# Tuning the density of K2PtBr4 (P4/mmm) by biaxial strain in the (001) plane

The question here is at which biaxial strain in the (001) plane the density of K2PtBr4 (P4/mmm) comes within 0.010 g/cm³ of 4.179 g/cm³. I answered it with r2SCAN calculations in GPAW 26.7.0. Only the settings -2, -1, 0, +1 and +2 % are open to calculation here.

I started at +2 %, which gives 4.059 g/cm³. The current value is too low. From physics, stretching a crystal usually lowers its density. The next setting is therefore 0 %, and there the value is 4.173 g/cm³. I accepted this value, since it lies within the tolerance, and made no further runs.